The question considered here is which of 14 crystals that contain zinc reaches an effective hole mass of 0.94 mₑ to within 0.06 mₑ. Calculations in GPAW with PBE+D3(BJ) address it, candidate by candidate. The band gap of each candidate is known from earlier calculations and is listed in the following table.

| candidate | band gap (eV) |
|---|---|
| ZnPb3O4 (P4mm) | 1.556 |
| ZnBeTeSe (P3m1) | 1.448 |
| ZnSnS3 (R-3) | 1.160 |
| Zn2PI (R3m) | 0.862 |
| ZnCdTe2 (P3m1) | 0.794 |
| ZnPbTe2 (P6_3mc) | 0.383 |
| ZnPbI4 (P3m1) | 1.394 |
| ZnSnO2 (P2_1/m) | 0.875 |
| ZnSn2O3 (P2_1/m) | 0.731 |
| Mg2ZnCl6 (C2/m) | 4.590 |
| Zn2TeS (P3m1) | 0.323 |
| ZnHgS2 (P3m1) | 0.496 |
| ZnCd2SnO4 (Pmm2) | 0.882 |
| Zn3CdSn2O6 (Pmm2) | 0.340 |

As earlier results for crystals that contain zinc show, those with a larger band gap mostly have a larger effective hole mass as well, and this relationship informs the order in which candidates are examined.

The search begins with Zn2PI, for which the calculation gives 0.23 mₑ.

The result is below the target, which points to a crystal with a larger band gap. For ZnPb3O4, with a band gap of 1.556 eV, the value obtained is 1.84 mₑ.

Drawing a straight line through the two most recent results, the target corresponds to a band gap of roughly 1.168 eV. Among the candidates left, ZnSnS3, with 1.160 eV, lies closest, and its calculation gives 0.96 mₑ.

This crystal is therefore the one that was sought, and the search ends after three runs.